**Rb2BrCl (P4/mmm): finding the biaxial strain in the (001) plane that gives a chosen minimum direct gap**

The aim here is to find the biaxial strain in the (001) plane that gives Rb2BrCl (P4/mmm) a minimum direct gap of 4.132 eV, within 0.008 eV. I ran the calculations with PBE in FLEUR. The settings are limited to -1.5, 0, +1.5 and +3 %, so any run has to use one of them.

At +3 %, the first run gave 4.074 eV. The first run, made at the limit of the available settings, produced a value that was too low. All remaining candidates therefore lay on one side of it, and of these I took 0 %, which gave 4.189 eV. Drawing a straight line through the last two results, I expected the target near +1.5 %. The closest setting I could use was +1.5 %, which gave 4.136 eV. Since this lies within the tolerance, no further runs were needed. The search took three runs in total.